We searched for the pressure that brought the volume per atom of Cd2Ag4GeSnS8 (Pm) to 21.563 Å³, to within 0.070 Å³, using PBEsol calculations in VASP. Only a fixed set of settings was available for the simulations: 0, 1.5, 3 and 4.5 GPa.

At 0 GPa, the starting point, the result was 22.998 Å³. The value so far was too high. Since pressure lowers the volume per atom, the next run used 3 GPa, which gave 22.003 Å³. According to a linear estimate from the last two points, the target lay at about 4.3 GPa. The run at 4.5 GPa, the nearest setting, gave 21.563 Å³. The value was within the tolerance of the target, which ended the search after three runs.